For Si3Ge3N8 (Pm), the biaxial strain in the (010) plane is varied until the minimum direct gap is within 0.030 eV of 3.757 eV. The runs use LDA in CP2K 2026.2. Before the present calculations, each structure was relaxed with PBEsol. Results can be obtained for -0.8, 0, +0.8 and +1.6 %, and for no setting in between or beyond.

The first run, at 0 %, gives 3.648 eV. Since the result is too low and the direction of change is unknown from one point, a run at +0.8 % is added. It yields 3.455 eV.

The linear estimate from the last two runs is about -0.45 %. The closest setting that can be run is -0.8 %, and it gives 3.771 eV. The value falls inside the tolerance, which ends the search.